At what share of Ti replaced by Zr does the shear modulus of TiN (rock salt) reach 163 GPa, within 1 GPa? Calculations with PBEsol in VASP answer this. Calculations can be done for 0, 25, 50, 75 and 100 % and for no other setting.

The first run, at 25 %, gives 184 GPa.
The value is too high. One run cannot tell the direction. We try 0 % next and get 199 GPa.
The linear estimate from the last two runs is about 60 %. We take 50 %, the nearest available, and obtain 173 GPa.
A linear estimate from the last two points gives about 69 %. We run the closest available setting, 75 %, and get 166 GPa.
The value is still short of the target, though moving the right way. The next run, at 100 %, gives 161 GPa.
The search ends without a match. The target, 163 GPa, lies between the results for 75 % and 100 %, and both miss the tolerance. Closest: 100 %, giving 161 GPa. Linear interpolation puts the target near 90 %.